At which biaxial strain in the (001) plane does the mean nearest-neighbour distance of Si3Ge (C2) reach 2.3555 Å, within 0.0020 Å? Calculations with PBEsol in VASP 6.6.1 answer this. The available settings are limited to -4.5, -3, -1.5 and 0 %.

The search starts at -4.5 %. The result is 2.3146 Å. So far the value is too low. It is known that stretching a crystal usually moves its atoms apart. This points to -1.5 % as the next setting. The result is 2.3399 Å.

Joined by a straight line, the last two runs reach the target at about +0.3 %. So the next run is at 0 %, the nearest setting available. It gives 2.3545 Å. This meets the target of 2.3555 Å. The search took three runs.